Worked example: the pressure at which CdPbTeSe (R3m) reaches a given lattice parameter c

At what pressure does the lattice parameter c of CdPbTeSe (R3m) reach 20.36 Å, to within 0.05 Å? We answer this with calculations using PBE in CP2K. The calculations can be carried out only at the following settings: 0, 2, 4 and 8 GPa.

At 0 GPa the calculation gives 21.33 Å. It is known that pressure usually shortens the lattice parameters. With the present result too high, that points us towards 4 GPa, and the calculation there gives 20.80 Å. Drawing a straight line through the two most recent results, we expect the target near 7.3 GPa. We therefore run at 8 GPa, the closest setting to hand, and obtain 20.38 Å. This lies within the tolerance, so we are finished after three runs.